## Searching films with (100) faces for a target minimum direct gap

Search among 8 films with (100) faces for one with a minimum direct gap of 3.497 eV, with a tolerance of 0.070 eV. The minimum direct gap of each candidate is calculated in turn, with HSE06 in the unnamed code. Earlier calculations already give the mean nearest-neighbour distance of every candidate, listed below.

| candidate | crystal structure | film | mean nearest-neighbour distance (Å) |
|---|---|---|---|
| BaAgSeF(100) | P4/nmm | 8.6 Å | 2.59 |
| Cd3Hg2SeS4(100) | I-4m2 | 4.2 Å | 2.47 |
| SrO2(100) | Cmcm | 12.9 Å | 1.81 |
| SrCu2SiS4(100) | I-42m | 9.2 Å | 2.28 |
| AgSbS(100) | Pnma | 6.2 Å | 2.43 |
| ZnGeO3(100) | Pnma | 5.1 Å | 1.85 |
| Ba2Cu2O3(100) | C2/m | 19.4 Å | 1.99 |
| Sr2TiO4(100) | I4/mmm | 9.7 Å | 2.08 |

Earlier results for films with (100) faces show that those with a larger mean nearest-neighbour distance mostly have a smaller minimum direct gap. This guides the choice among the candidates. The search starts with AgSbS(100), whose minimum direct gap comes out at 1.443 eV. The result lies below the target, so the search moves to a smaller mean nearest-neighbour distance. SrO2(100), at 1.81 Å, gives 3.989 eV. The linear estimate from the last two results is a mean nearest-neighbour distance of about 1.93 Å. Of the crystals left, Ba2Cu2O3(100), at 1.99 Å, is nearest, and it gives 3.475 eV. Close enough to 3.497 eV. This crystal is the one, found after three runs.